Among 14 crystals that contain lead, a crystal with a band gap of 1.98 eV is sought, with a tolerance of 0.10 eV. Each candidate is calculated in turn, using HSE06@PBE in GPAW 26.7.0. Before these calculations, all structures were relaxed with PBE.

The candidates and their known mean atomic masses are listed below.

| candidate | mean atomic mass (u) |
|---|---|
| Ba2PbO4 (Pbam) | 78.0 |
| PbCO3 (Pnma) | 53.4 |
| HgPbS2 (P3m1) | 118.0 |
| Pb6Te5Se (C2/m) | 163.3 |
| MgPb4Te2Se3 (Cm) | 134.5 |
| CsPbCl3 (I4/mcm) | 89.3 |
| CsPbI3 (I4/mcm) | 144.2 |
| ZnPb2SeS2 (P3m1) | 103.8 |
| CsPbF3 (cubic perovskite) | 79.4 |
| SiGe2PbO8 (P2) | 42.4 |
| Si3GeSnPbN8 (Pm) | 42.5 |
| BaSn2PbO6 (Fm-3m) | 67.8 |
| PbGeO3 (R32) | 65.6 |
| SrPb2Cl6 (I4/mmm) | 79.4 |

For crystals that contain lead, earlier results link mean atomic mass and band gap. Those with a higher mean atomic mass mostly have a smaller band gap. This relation guides the choice.

Beginning with SiGe2PbO8, the calculated band gap is 2.40 eV. Since the result lies above the target, a crystal with a higher mean atomic mass is taken next: PbCO3, at 53.4 u, which gives 4.85 eV. Contrary to expectation, PbCO3 lies further from the target. This shows that the mean atomic mass alone does not decide the outcome. Since the result lies above the target, a crystal with a higher mean atomic mass is taken next: CsPbI3, at 144.2 u, which gives 2.05 eV. The target was 1.98 eV, and this result lies within the tolerance. This crystal is therefore the one that was sought.